We want the band gap of FeH2O2 (single layer) to come to 0.16 eV, within 0.01 eV, and ask which biaxial strain in its plane achieves this. The answer comes from r2SCAN calculations in VASP 6.6.1. The choice is restricted to -0.5, 0, +0.5 and +1 %, since these are the only settings at which a run can be made.

Our first calculation is made at 0 %. It gives 0.19 eV.

Too high, then. One point says nothing about direction, so we add a run at -0.5 % and obtain 0.16 eV.

This meets the tolerance, and no further runs are needed.